Question: which of the 15 crystals that contain selenium reaches a band gap of 1.26 eV, within 0.10 eV? It is answered by calculating one candidate at a time with rSCAN in VASP 6.6.1. All structures come from an earlier relaxation with PBEsol, a different method.

Known in advance is the mean atomic mass of every candidate:

| candidate | mean atomic mass (u) |
|---|---|
| Mg6TeSeO12 (R-3) | 27 |
| GaBSeO2 (Ima2) | 38 |
| CdSeO3 (Pnma) | 48 |
| Ge6Te3Se2S (C2/m) | 84 |
| Sn6Te3Se2S (C2/m) | 107 |
| RbGa4Tl3Te4Se4 (C222) | 113 |
| Cd7Se2S5 (I-4m2) | 79 |
| NbCr2AlSe6 (R3) | 70 |
| MgCdSeS (R3m) | 62 |
| TaBiSe4 (Cmmm) | 118 |
| VPt2Te2Se4 (C2/m) | 112 |
| Cd5HgTe5Se (Cm) | 123 |
| BiSbSe3 (Cc) | 114 |
| ZrSnSe2S2 (Cc) | 72 |
| HfSnSe4 (Cmmm) | 102 |

For crystals that contain selenium, earlier results suggest that a higher mean atomic mass mostly comes with a smaller band gap. The candidates are picked with this in mind.

The first candidate is NbCr2AlSe6, with a band gap of 0.00 eV. To bring the value up, GaBSeO2 is taken next, since its mean atomic mass is lower (38 u). The result is 1.26 eV. That matches the target of 1.26 eV, and the search stops after two runs.